This entry tracks the search for the thickness of a film with (10-10) faces that brings the mean nearest-neighbour distance of InP (wurtzite) to 2.5423 Å, within 0.0020 Å, using MACE-MPA-0 calculations in MACE. The available runs cover 3.6, 7.3, 10.9 and 14.5 Å, and nothing in between or beyond.

A first calculation at 14.5 Å comes out at 2.5527 Å. An extreme setting was tried first. The value there is too high. Only one direction is left open. Setting 7.3 Å is run next. It yields 2.5233 Å.

The results at 7.3 Å and 14.5 Å bracket the target, so 10.9 Å is next. It gives 2.5420 Å. This lands within the tolerance around the target of 2.5423 Å, so no further runs are needed.